## Tuning the minimum direct gap of GaS (single layer) through the strain along the line at right angles to a shortest lattice vector under uniaxial stress

The minimum direct gap of GaS (single layer) should come to 2.41 eV, within 0.02 eV. The question is which strain along the line at right angles to a shortest lattice vector under uniaxial stress achieves this, and PBE calculations in VASP settle it. Runs were possible at a fixed set of values, namely -0.8, 0, +0.8 and +1.6 %.

We start at 0 %. The result is 2.51 eV.

The result lies above the target. A second run, at +1.6 %, is needed to find the direction. It yields 2.36 eV.

Drawing a straight line through the last two results points to about +1.07 %. The closest setting we can use is +0.8 %. It gives 2.44 eV.

The two neighbouring settings +0.8 % and +1.6 % enclose the target of 2.41 eV. Yet neither result lands within the tolerance. There is no setting in between to try. The best available is +0.8 %, at 2.44 eV. A linear estimate places the target near +1.10 %.